Task: find which of 13 crystals of space group P1 has a band gap of 2.3 eV, within 0.1 eV. The band gap is calculated for one candidate at a time with LAK in VASP 6.6.1. Crystal structures come from a prior relaxation with PBE.

The mean atomic mass is available for all candidates beforehand:

```
candidate,mean atomic mass (u)
ZrHf2SnSe8,100
Al2CuAgSe2S2,56
RbKIn2B2P4H2O18,26
SiGe3C2S2O2,37
TiSi2GeN4O2,26
ZrSi2GeN4O2,31
AlGa2In3N6,50
Na2BiSbO4,55
ZrTi3O8,30
Ga6AsP4N,53
Ta2Nb2As3P,100
Pd4AsP3Br4,76
Si3GeC2S2O2,28
```

Earlier results for crystals of space group P1 indicate that those with a higher mean atomic mass mostly have a smaller band gap, and the search uses this.

The search starts with Al2CuAgSe2S2, whose band gap comes out as 2.0 eV.

Next, with a lower mean atomic mass: AlGa2In3N6 (50 u), giving 1.5 eV.

AlGa2In3N6 runs against the heuristic: its result lies further from the target. Other factors than mean atomic mass matter, so the search continues. To raise the result, SiGe3C2S2O2 is tried, with a lower mean atomic mass of 37 u. It gives 2.4 eV.

With this crystal the target 2.3 eV is met, and the search ends after three runs.